## Tuning the density of Si5Ge4C (Imm2) by share of Si replaced by Sn

This section finds the share of Si replaced by Sn at which the density of Si5Ge4C (Imm2) comes to 5.454 g/cm³, within 0.040 g/cm³, using calculations with PET-OMat-S in UPET 0.3.1. Calculations are available only at 0, 40, 60, 80 and 100 %.

The calculation at 40 %, the first in the series, gives 4.785 g/cm³.

That is too low. To find out which way the value moves, a second run is made at 80 %, and it gives 5.372 g/cm³.

Going further in the same direction, the next run is at 100 %, which gives 5.551 g/cm³.

No available setting meets the target of 5.454 g/cm³. Its value lies between the results for the neighbouring settings 80 % and 100 %, but both miss the tolerance. The nearest is 80 %, at 5.372 g/cm³, and a linear interpolation places the target at about 89 %.